The aim is to find the shear strain between [001] and [100] at which Fe2NiB (Pnma) has a mean nearest-neighbour distance of 2.052 Å, within 0.001 Å. Method: PET-OMat-S in UPET. The available settings are 0, +1.5, +3 and +4.5 %, and no others can be run.

A run at 0 % yields 2.055 Å.

Starting at the extreme setting left a value that is too high. Every remaining setting lies on one side. The next run uses +3 % and gives 2.048 Å.

A linear estimate from the last two runs puts the target near +1.3 %. The closest setting, +1.5 %, gives 2.052 Å.

This is within the tolerance of the target, so the search ends.